A crystal among crystals of space group P-6m2 that contain nitrogen with the target density

My goal was to find, among 16 crystals of space group P-6m2 that contain nitrogen, one whose density comes to 3.3 g/cm³ within 0.3 g/cm³. I ran PBE calculations in VASP for one candidate at a time. The table below gives the mean atomic mass of each candidate, known before the search.

```
candidate,mean atomic mass (u)
Sc2GaN2,37.5
LiTaBe2N3,35.4
Ti2Ta3N5,70.9
Mg4Ge3N,41.1
Zn2NF,40.9
ZrTi3N4,36.4
Zn2SnN,65.9
HfB3N,45.0
Si5N,25.7
MgSiN,22.1
Mg2Si3N3,21.9
GaIn3SbN,91.7
V2SiN2,31.6
CuWN2,68.8
LiSi3N2,19.9
In2SbN,91.4
```

The choice was guided by earlier results on crystals of space group P-6m2 that contain nitrogen: those with a higher mean atomic mass mostly also have a higher density. The first crystal I calculated was LiSi3N2, which gave 2.4 g/cm³. That was too low. I tried V2SiN2 next, with a mean atomic mass of 31.6 u, which is higher, and found 4.7 g/cm³. The last two points, on a straight line, suggest a mean atomic mass of about 24.5 u. Among those left, Si5N is nearest with 25.7 u. It came out at 3.4 g/cm³. So this is the crystal I was looking for, and I stopped after three runs.